Among 10 crystals that contain germanium, the one with a band gap of 1.0 eV is to be found, to within 0.1 eV. The candidates are calculated one at a time in VASP with PBEsol. Earlier calculations have provided the mean nearest-neighbour distance of all candidates. They are collected in the following table.

\begin{tabular}{lr}
\hline
candidate & mean nearest-neighbour distance (Å) \\
\hline
Ge2SeS3 (R-3m) & 2.4433 \\
HfTi3Si3Ge (Pm) & 2.5153 \\
VTlGeC (R3m) & 2.0785 \\
CaCu2GeSe4 (I-42m) & 2.4500 \\
Zn3SiGe2N6 (C2/m) & 2.0095 \\
Si2Ge5C (P3m1) & 2.2332 \\
Ge2Bi2Te3Se2 (Cm) & 2.7634 \\
Zn2GeO3 (Cm) & 1.9412 \\
Ni4Pt4Si5Ge3 (Pm) & 2.3583 \\
CaRh2Ge2 (I4/mmm) & 2.5813 \\
\hline
\end{tabular}

In earlier results for crystals that contain germanium, crystals with a larger mean nearest-neighbour distance mostly showed a smaller band gap. Candidates are therefore picked with this trend in mind.

To begin with, the band gap of Si2Ge5C is calculated. It is 0.0 eV.

A smaller mean nearest-neighbour distance should bring the value up, so Zn2GeO3 is chosen, with 1.9412 Å. Its result is 1.3 eV.

A straight line through the last two results puts the target at a mean nearest-neighbour distance of about 2.0086 Å. Of the remaining candidates, Zn3SiGe2N6 comes nearest, with 2.0095 Å, and gives 1.1 eV.

This result lies within the tolerance, and the search among the crystals is stopped here after three runs.